# The density of crystals that contain gallium: a targeted search

Calculations with MACE-MPA-0 in MACE 0.3.16 are used to identify which of 11 crystals that contain gallium has a density of 6.60 g/cm³, within 0.10 g/cm³. The candidates are treated one at a time. The table below lists the candidates together with their mean atomic masses, which are already known.

| candidate | structure | mean atomic mass (u) |
|---|---|---|
| Ga3BP3N | Amm2 | 40.9 |
| AlGa2As3 | P3m1 | 65.2 |
| Al3Ga2AsP4 | R3m | 41.9 |
| GaIn3N4 | P-4m2 | 58.8 |
| GaInCu2O4 | P-6m2 | 47.0 |
| Al4Ga3P7 | R3m | 38.1 |
| HfGaAu | P-6m2 | 148.4 |
| V6GaGe | Pm-3 | 56.0 |
| GaTlCu2S4 | I-42m | 66.2 |
| AlGaIn2P4 | Pc | 56.3 |
| ScNbGa2 | P4/mmm | 69.3 |

For crystals that contain gallium, earlier results indicate that the density is mostly higher where the mean atomic mass is higher. The choice of the next candidate follows this.

The first crystal calculated is GaTlCu2S4, with the result 5.24 g/cm³.

Since the value is too low, a candidate with a higher mean atomic mass follows, namely ScNbGa2 with 69.3 u. The calculation gives 6.60 g/cm³.

This crystal is therefore the one sought, and the search ends.